This memo sets out a search for the biaxial strain in the (0001) plane giving NaBiS2 (R-3m) a strain normal to the plane of 0.6 % within 0.1 %, using PBE calculations in GPAW. Calculations can only be run at the following settings: -1.6, -0.8, +0.8 and +1.6 %.

We began at +0.8 %, which gives −0.6 %. The value so far is too low. Since a crystal that is stretched in a plane usually gets thinner across it, the next setting is −1.6 %, on the side this indicates. It gives 1.3 %. The last two runs, joined by a straight line, point to about −0.72 %. The run at −0.8 %, the nearest available, gives 0.6 %. The value falls within tolerance, which concludes the search after three runs.